EAM calculations in LAMMPS 22 Jul 2025, one candidate at a time, are used to find which of 13 crystals of space group C2/m has a density of 9.735 g/cm³ to within 0.500 g/cm³. The table lists the mean atomic mass, known beforehand, for each candidate.

\begin{tabular}{lr}
\hline
candidate & mean atomic mass (u) \\
\hline
CoCu4 & 63 \\
FeCo2Pd & 70 \\
CuAu7 & 180 \\
W3Mo4 & 134 \\
Co4NiPt2 & 98 \\
FeNi4Pd2 & 72 \\
Fe4Ni3 & 57 \\
TiW4 & 157 \\
Al3Ag & 47 \\
Fe2Ni3 & 58 \\
TiAl4 & 31 \\
WMo & 140 \\
Al7Ni & 31 \\
\hline
\end{tabular}

Earlier results for crystals of space group C2/m show that those with a higher mean atomic mass mostly have a higher density. This guides the choice of the next candidate.

Co4NiPt2 is calculated first and gives 13.448 g/cm³. Too high, so a crystal with a lower mean atomic mass is next: Fe2Ni3 (mean atomic mass 58 u). It gives 9.005 g/cm³. Linear estimate: target near mean atomic mass 65 u. CoCu4, at 63 u, is closest among those left and gives 8.891 g/cm³. The rule of thumb fails for CoCu4: its result moved away from the target. So mean atomic mass is not the only factor. The search goes on. To bring the value up, FeNi4Pd2 is chosen for its higher mean atomic mass (72 u). Result: 9.736 g/cm³. The result is close enough to 9.735 g/cm³, and the search ends with this crystal.